### Matching a target minimum direct gap within crystals that contain tin

Which of 13 crystals that contain tin has a minimum direct gap of 2.0 eV, within 0.2 eV? The minimum direct gap is calculated for one candidate at a time with HSE06 in VASP 6.6.1.

The following values of volume per atom come from earlier calculations on the candidates.

\begin{tabular}{lrr}
\hline
candidate & structure & volume per atom (Å³) \\
\hline
Li8GeSnO8 & Amm2 & 10.00 \\
ZnSnP2 & I-42d & 22.75 \\
Zn4SiSn3P8 & C2 & 21.79 \\
Ca3SnO & Pm-3m & 22.57 \\
Ba3SnO4 & Amm2 & 20.15 \\
CdCu2SnS4 & I-42m & 21.57 \\
Si5SnN8 & Pm & 11.25 \\
SiSn6O8 & F-43m & 18.61 \\
SnS & Cmcm & 24.47 \\
SrSnO3 & I4/mcm & 13.23 \\
ZnSnPbSe3 & P3m1 & 32.85 \\
CaSnO3 & cubic perovskite & 12.97 \\
BaSnF6 & R-3m & 15.44 \\
\hline
\end{tabular}

Among crystals that contain tin, a larger volume per atom has mostly gone with a smaller minimum direct gap in earlier results, and the search uses this as a guide.

1. The search starts with BaSnF6, whose minimum direct gap comes out as 7.5 eV.
2. To bring the value down, a crystal with a larger volume per atom is chosen: ZnSnPbSe3, at 32.85 Å³. It gives 1.7 eV.
3. That is too low, so a crystal with a smaller volume per atom comes next: SnS, whose volume per atom is 24.47 Å³. It gives 1.2 eV.
4. Contrary to the rule of thumb, SnS took the value further from the target. The volume per atom is evidently not the only factor, and the search goes on. To bring the value up, a crystal with a smaller volume per atom is chosen: Zn4SiSn3P8, at 21.79 Å³. It gives 2.1 eV.

This crystal is the one that was looked for, so the search ends after four runs.